### Searching among crystals that contain arsenic for a prescribed minimum direct gap

Among 11 crystals that contain arsenic, a crystal with a minimum direct gap of 1.54 eV within 0.10 eV is sought. The candidates are calculated one after another with TASK in VASP. The calculations were carried out on structures that had already been relaxed with HSE06. The table below lists the known mean atomic mass of each candidate.

```
candidate           mean atomic mass (u)
YAsO3 (R3m)                        42.36
InAsO3 (R3m)                       47.55
Al2CuAsS2 (I-4m2)                  42.76
ZnAl4As4Se (R3m)                   55.20
Al4GaAsP4 (Cm)                     37.65
Al2CuAsSe2 (I-4m2)                 58.40
GaAs (wurtzite)                    72.32
BaMg2As2 (P-3m1)                   67.16
BeCdSi2As4 (I-4)                   59.66
Na3AsSe4 (I-43m)                   57.47
Mg4ZnHgAs4 (P3m1)                  66.29
```

Earlier results for crystals that contain arsenic show that those with a higher mean atomic mass mostly have a smaller minimum direct gap. This trend was used to guide the choice of candidates.

For Al4GaAsP4, the first crystal calculated, the minimum direct gap comes out as 2.77 eV. To lower the result, a crystal with a higher mean atomic mass is selected: InAsO3 (47.55 u). Its calculation yields 4.65 eV. The result for InAsO3 moved away from the target, contrary to the rule of thumb, so the mean atomic mass alone does not decide the outcome. The search is nevertheless continued. To lower the result, a crystal with a higher mean atomic mass is selected: GaAs (72.32 u). Its calculation yields 1.51 eV. The candidate meeting the target is GaAs, with 1.51 eV.